Finding the pressure that gives LiGe2BiO6 (P4/mmm) a chosen change in volume per atom

The aim is to find the pressure for which LiGe2BiO6 (P4/mmm) has a change in volume per atom of −4.66 %, with a tolerance of 0.20 %. Each run is a calculation with PET-OMat-S in UPET. Calculations are available only at the following settings: 3, 6, 9 and 12 GPa.

A first calculation at 6 GPa yields −3.21 %. This value is too high. With only one run we cannot tell in which direction to move, so we try 12 GPa next and get −5.90 %.

Drawing a straight line through the last two results, we expect the target at about 9.2 GPa. The run at 9 GPa, the nearest setting we can use, gives −4.61 %. The result lies within the tolerance, and no further runs are needed.